Target: a density of 20.4 g/cm³ ± 0.1 g/cm³ for Au (fcc). Runs with PBEsol in Quantum ESPRESSO 7.5 vary the pressure until the target is met. Runs are possible only at 0, 4, 8, 12 and 16 GPa.

The first try uses 8 GPa and yields 20.1 g/cm³. With the value too low, the search turns to 12 GPa, because pressure raises the density. The run gives 20.4 g/cm³. With this result inside the tolerance, the search ends. It takes two runs in all.